### NaF (rock salt): adjusting strain along [110] under uniaxial stress to reach a chosen mean nearest-neighbour distance

This section searches for the strain along [110] under uniaxial stress that brings the mean nearest-neighbour distance of NaF (rock salt) to 2.3295 Å, within 0.0010 Å. All runs use PBE+D3 in Quantum ESPRESSO. The calculations are possible at -3, -2, -1 and 0 % and at no other setting.

We begin with a run at -2 %, which gives 2.3154 Å. So far the result is too low. We know that stretching a crystal usually moves its atoms apart. This points to -1 %, which yields 2.3220 Å. A linear estimate from the last two points puts the target at about +0.1 %. The closest setting available is 0 %, and it yields 2.3289 Å. The result falls within the tolerance, so no further run is needed.